Selecting from crystals that contain niobium by elastic constant C11

Which of 14 crystals that contain niobium has an elastic constant C11 of 146.2 GPa, within 4.0 GPa? We calculate the elastic constant C11 with rVV10 in the unnamed code, one candidate at a time. The formation energy of each candidate is known from earlier calculations and appears below.

```
candidate           formation energy (eV/atom)
NbFeTe2Se2 (P-6m2)                      -0.217
TaNbS4 (P-6m2)                          -1.163
NbWMo2S8 (P-6m2)                        -0.990
NbTeSe (P-3m1)                          -0.550
NbSn3S8 (P-3m1)                         -0.610
NbFeS4 (P-6m2)                          -0.754
NbVS4 (P-6m2)                           -1.062
TiNbSe (P4/nmm)                         -0.710
Ta3NbS8 (P-3m1)                         -1.144
NbS2 (P6_3/mmc)                         -1.164
NbPt3S8 (P-3m1)                         -0.544
ZrNb3S8 (P-3m1)                         -1.258
NbReMo2S8 (P-6m2)                       -0.859
NbWSe4 (P-6m2)                          -0.617
```

For crystals that contain niobium, earlier results link a higher formation energy to a lower elastic constant C11 in most cases. The search uses this to pick candidates.

The first calculation treats NbVS4 and yields 164.7 GPa. The value is too high. Next comes NbReMo2S8, with a higher formation energy of -0.859 eV/atom, and it gives 150.8 GPa. A linear estimate points to a formation energy of roughly -0.792 eV/atom. The closest remaining candidate is NbFeS4, with -0.754 eV/atom. It yields 146.8 GPa. This crystal meets the target of 146.2 GPa. The search ends after three runs.